Among 13 crystals that contain cadmium, I searched for one with a formation energy of −0.61 eV/atom, within 0.06 eV/atom. The calculations used MACE-MPA-0 in MACE 0.3.16, one candidate per run. Earlier calculations give the mean nearest-neighbour distance of each candidate. Here they are:

```
candidate      structure  mean nearest-neighbour distance (Å)
CdCuAgSiS4           I-4                                2.285
ZrCd2SnO6         P4/mmm                                2.175
Cd4CuAuSn4            C2                                2.764
MgZn4Cd3O8          P3m1                                2.030
CdSnO3            Pca2_1                                2.117
Cd6TeSe4S             Cm                                2.671
Mg4CdSe5             R3m                                2.607
Cd6TeSe2S3          P3m1                                2.630
Cd2BiAsTe6          P31m                                2.876
CaCd2C3N6           C2/m                                1.534
BaCdSO              Cmcm                                2.470
MgCdCu4Si2Se8         Pm                                2.390
Cd2BiPTe6           P31m                                2.812
```

Earlier results tell us something about crystals that contain cadmium. When the mean nearest-neighbour distance is larger, the formation energy is mostly higher too. I relied on that.

I started with Mg4CdSe5, which gives −1.13 eV/atom. That is too low. So the next candidate has a larger mean nearest-neighbour distance: Cd2BiAsTe6, at 2.876 Å. It gives −0.11 eV/atom. A straight line through the last two results puts the target at a mean nearest-neighbour distance of about 2.744 Å. Cd4CuAuSn4 comes nearest among those left, at 2.764 Å. It gives 0.00 eV/atom. Cd4CuAuSn4 took the result further from the target. That shows the mean nearest-neighbour distance is only a rough guide. Since the result is above the target, a crystal with a smaller mean nearest-neighbour distance is chosen next. This is Cd6TeSe2S3, whose mean nearest-neighbour distance is 2.630 Å, and its result is −0.59 eV/atom. That matches the target of −0.61 eV/atom. The search ends with this crystal, after four runs.